The lattice parameter c of In2Ag9Au (Cmmm) is to be brought to 4.1573 Å, within 0.0060 Å, by adjusting the pressure. Each setting is calculated with r2SCAN using VASP 6.6.1. Calculations are available only at the following settings: 0, 3, 6 and 12 GPa.

Starting at 0 GPa, the result is 4.2009 Å. Because pressure usually shortens the lattice parameters, a value that is too high points the search towards 3 GPa, where the result is 4.1608 Å. That is close enough to 4.1573 Å, and no further runs are made. In total two runs were needed.